At which biaxial strain in the (11-20) plane does the band gap of GaAlN2 (P3m1) reach 4.088 eV, within 0.010 eV? We answer this with G0W0@PBE calculations in VASP. All structures enter these calculations after a prior relaxation with PBE. The setting must come from the list -2.4, -1.6, -0.8 and 0 %, as these are the only values at which a run is possible.

A first calculation at 0 % returns 3.892 eV. The search begins at one end of the available settings. The result lies below the target, which points the search inward. The run with -1.6 % follows and gives 4.035 eV. A straight line through the last two runs reaches the target at about -2.19 %. The nearest available setting is -2.4 %, and it gives 4.093 eV. With this value inside the tolerance, the search stops. It takes three runs in all.